At which biaxial strain in its plane does the electron affinity of BN (single layer) come to 1.59 eV, within 0.02 eV? Calculations with PBEsol in GPAW 26.7.0 answer this. Only the settings 0, +0.75, +1.5 and +3 % are available for this search.

Starting at 0 %, the calculation gives 1.25 eV. The opening run takes the outermost setting and falls short of the target. No setting lies further out, so the next candidate is +1.5 %. It gives 1.42 eV. A straight line through the two latest results meets the target near +3.00 %. The closest available setting is +3 %, which gives 1.58 eV. The value falls within the tolerance of the target, which ends the search.